The aim here is to find the thickness of a film with (110) faces that gives CdO (zinc blende) a minimum direct gap of 0.25 eV within 0.03 eV. All calculations were done with LDA in GPAW 26.7.0. Only 3.5, 7.1, 10.6 and 14.2 Å can be used as settings.

I started at 3.5 Å, which gives 0.91 eV. First run: an extreme setting, and the value is too high. There is nothing further out in that direction, so the search moves the other way. 7.1 Å gives 0.54 eV. The change was in the right direction but too small. Going further, to 10.6 Å, gives 0.36 eV. Since the last step did not go far enough, I moved on to 14.2 Å and obtained 0.26 eV. The value is within the tolerance, so the search was complete after four runs.